Determination of the biaxial strain in the (0001) plane at which Se (P3_121) attains a target density

The biaxial strain in the (0001) plane at which the density of Se (P3_121) reaches 5.47 g/cm³, within 0.02 g/cm³, was sought by calculations at the PBE+D3(BJ) level with the unnamed plane-wave code. No runs can be carried out except at -3, -1.5, 0, +1.5 and +3 %.

Initially, 0 % was used, and 5.36 g/cm³ was obtained. A value that is too low has been obtained up to this point. Since stretching a crystal usually lowers its density, the setting -3 % is selected next, and the result is 5.59 g/cm³. A straight line through the last two runs reaches the target at about -1.4 %. The nearest available setting, -1.5 %, was used next and gave 5.47 g/cm³. The tolerance is met, and the search is concluded with three runs in total.